The mean nearest-neighbour distance of In2Ge2O7 (C2/m) depends on the biaxial strain in the (001) plane. The setting at which it reaches 1.820 Å, within 0.001 Å, is located here by calculations with PBEsol in VASP. It should be understood that results can be obtained solely at -1.5, 0, +1.5 and +3 %.

Starting at 0 %, one obtains 1.823 Å.

The value obtained so far is too high. Since stretching a crystal usually moves its atoms apart, the next run is made at -1.5 %, which gives 1.820 Å. This result agrees with the target of 1.820 Å within the tolerance, and the search ends after two runs.